At which pressure does the minimum optical phonon frequency of CsLaCl4 (R-3m) reach 46.3 cm⁻¹, within 0.4 cm⁻¹? We answer this with calculations using SevenNet-0 in SevenNet 0.13.0. Runs are available at 0, 1.5, 3, 4.5 and 6 GPa and at no other settings.

Starting at 6 GPa, the calculation returns 50.2 cm⁻¹. The value from the first run, made at the end of the range, is too high. The remaining settings all lie on one side, so 4.5 GPa comes next. It yields 49.3 cm⁻¹. A linear estimate from the last two runs points to about -0.5 GPa. The nearest setting available is 0 GPa, and there the result is 40.6 cm⁻¹. From a linear estimate through the last two runs we get about 2.9 GPa, so we run at the nearest available setting, 3 GPa. It gives 47.7 cm⁻¹. The runs at 0 GPa and 3 GPa fall on either side of the target. We therefore try 1.5 GPa, which lies between them, and get 45.5 cm⁻¹. This search does not succeed. The neighbouring settings 1.5 GPa and 3 GPa give results on either side of the target of 46.3 cm⁻¹, but both are outside the tolerance. The closer result belongs to 1.5 GPa, at 45.5 cm⁻¹. Joining the two results with a straight line, we would expect the target at about 2.0 GPa.